**Selection from indium-doped crystals on the basis of substitution energy**

This memo sets out a search among 10 indium-doped crystals for a substitution energy of 1.6 eV within 0.2 eV, calculating one candidate at a time with SevenNet-0 in SevenNet 0.13.0. Previous calculations provide the distance to the site's neighbours for each candidate, as follows.

| candidate | crystal structure | defect | mean distance to neighbours (Å) |
|---|---|---|---|
| Ba2SnO4 | Pbam | In-doped, cell of 28 atoms | 2.314 |
| MgZn2CdS4 | R3m | In-doped, cell of 32 atoms | 2.525 |
| ZrN | rock salt | In-doped, cell of 32 atoms | 2.362 |
| Si3Ge | P3m1 | In-doped, cell of 64 atoms | 2.570 |
| Si3N4 | I-43d | In-doped, cell of 28 atoms | 2.111 |
| HfSnO4 | Pmn2_1 | In-doped, cell of 24 atoms | 2.176 |
| AlCu | WC type | In-doped, cell of 36 atoms | 2.876 |
| Zn2GeSnAs4 | I-4 | In-doped, cell of 40 atoms | 2.650 |
| GeS2 | I-42d | In-doped, cell of 48 atoms | 2.492 |
| Mg6AlSn | P-6m2 | In-doped, cell of 24 atoms | 3.170 |

The selection draws on earlier results for indium-doped crystals, in which a larger distance to the site's neighbours has mostly been accompanied by a lower substitution energy.

In-doped Ba2SnO4 was calculated first and gives 1.2 eV.

The value falls short of the target. We therefore moved to In-doped HfSnO4, whose distance to the site's neighbours is smaller at 2.176 Å, and obtained 1.6 eV.

In-doped HfSnO4 meets the target with 1.6 eV, after two runs.